Setting the lattice parameter a of BiSbTe3 (R3m) through the share of Te replaced by S

At what share of Te replaced by S does BiSbTe3 (R3m) reach a lattice parameter a of 7.1981 Å, to within 0.0300 Å? I run PBE+D3(BJ) calculations in VASP 6.6.1 to answer that. I can run the calculations at 0, 33.3, 50, 83.3 and 100 % and at no other settings.

At 100 %, the first run comes out at 6.8348 Å. A value below the target came from the very first run, which used an extreme setting. Only the settings on the opposite side are left, and 50 % is tried next, giving 7.0901 Å. From the last two runs, a linear estimate gives about 29 %. The nearest available setting is 33.3 %, and there I get 7.2027 Å. That result is close enough to 7.1981 Å, and the search ends after three runs.